We searched 9 crystals of four elements for a band gap of 4.968 eV within 0.070 eV, running PBEsol in VASP on one candidate at a time. The known mean atomic mass of all candidates is given below.

| candidate | structure | mean atomic mass (u) |
|---|---|---|
| InFeCuMo | P4mm | 82.5 |
| SrAg4Se2I2 | P4/mmm | 103.4 |
| HfTaW2N4 | Pmm2 | 97.9 |
| AlGaB2O6 | R-3 | 21.4 |
| Ag6BiSbO8 | P2 | 69.1 |
| ZrHfTiSe6 | P3m1 | 87.9 |
| BaZrGa2O6 | P4/mmm | 46.4 |
| MgAg2SiS4 | I-4 | 49.5 |
| La2TiSnO6 | R-3 | 54.0 |

Among crystals of four elements, earlier results had shown that the band gap was mostly smaller where the mean atomic mass was higher. We used this to pick candidates.

The band gap of ZrHfTiSe6, the first candidate, was 0.000 eV.

Since the result was too low, we chose AlGaB2O6, with a lower mean atomic mass of 21.4 u. It gave 4.942 eV.

This was the crystal being looked for, and the search ended there.